Finding a target ionisation energy in films with (11-20) faces that contain tellurium

Among 10 films with (11-20) faces that contain tellurium, we look for an ionisation energy of 5.49 eV within 0.04 eV. Candidates are run one after another, with PBE in VASP 6.6.1. For each candidate, the mean nearest-neighbour distance is known from earlier calculations:

```
candidate          crystal structure    film  mean nearest-neighbour distance (Å)
Zn5Te3Se2(11-20)                 R3m   6.4 Å                                2.532
Be2Cd2TeS3(11-20)               P3m1   9.8 Å                                2.287
CdPbTe2(11-20)                  R-3m  11.2 Å                                2.978
GaInTe2(11-20)                  R-3m   8.6 Å                                2.900
Sn3TeSe2(11-20)                P-3m1   4.4 Å                                2.809
TeO3(11-20)                     R-3c  12.6 Å                                1.922
Mg3TeSeS(11-20)                 P3m1   6.4 Å                                2.512
AgInTe2(11-20)                   R3m   9.3 Å                                2.768
ZnCdTe2(11-20)                  P3m1   6.8 Å                                2.680
MgCdTe2(11-20)                  P3m1   4.6 Å                                2.762
```

Among films with (11-20) faces that contain tellurium, mean nearest-neighbour distance and ionisation energy mostly move in opposite directions: a larger mean nearest-neighbour distance tends to mean a lower ionisation energy. This guides our choice. We calculate Sn3TeSe2(11-20) first and get 4.79 eV. Below target. ZnCdTe2(11-20) has a smaller mean nearest-neighbour distance, 2.680 Å, and gives 5.50 eV. The result meets the target of 5.49 eV, so this is our crystal.